### PtS (P4_2/mmc): pressure required for a given density

The pressure is sought at which PtS (P4_2/mmc) has a density of 10.577 g/cm³ (tolerance 0.030 g/cm³). Runs are done with PBEsol in Quantum ESPRESSO 7.5. No settings other than 0, 2.5, 5, 7.5 and 10 GPa can be run.

Starting at 0 GPa, the result is 10.325 g/cm³.
Status: the value is too low. It is known that pressure raises the density. Setting 5 GPa lies on the side this indicates, and its result is 10.678 g/cm³.
By a linear estimate the target lies at about 3.6 GPa. The nearest setting, 2.5 GPa, is run next and gives 10.506 g/cm³.
No available setting meets the target. Settings 2.5 GPa and 5 GPa are adjacent and bracket 10.577 g/cm³, yet both miss it by more than the tolerance. Closest result: 2.5 GPa, with 10.506 g/cm³. A straight line between the two results crosses the target near 3.5 GPa.